Our question concerns Mo3Sb2 (R-3m): which pressure yields a volume per atom of 20.1 Å³ within 0.1 Å³? We proceed by running PBE calculations in SIESTA. Calculations are available only at 0, 3, 6 and 9 GPa, so the answer has to be one of these settings.

The search opens with a run at 9 GPa, which gives 18.8 Å³.

6 GPa is the next choice: the value is too low, and pressure lowers the volume per atom. It yields 19.2 Å³.

The linear estimate from the last two runs is about −0.8 GPa. The nearest setting we can use is 0 GPa, giving 20.1 Å³.

We have thus reached 20.1 Å³ within the tolerance, and the search finishes here.